Exercise: at which pressure does the band gap of K2ScTlBr6 (Fm-3m) reach 2.3 eV, within 0.1 eV? Calculations with PBEsol in GPAW answer this. Only the settings 0, 2, 4 and 8 GPa can be used for runs.

At 0 GPa, the first run gives 2.7 eV. Result of the first run: too high, at the end of the range. Hence the search continues on the one remaining side, with 4 GPa, which gives 2.0 eV. Drawing a straight line through the last two points puts the target near 2.3 GPa. We run the nearest setting, 2 GPa, and get 2.3 eV. This matches 2.3 eV within the tolerance, which ends the search.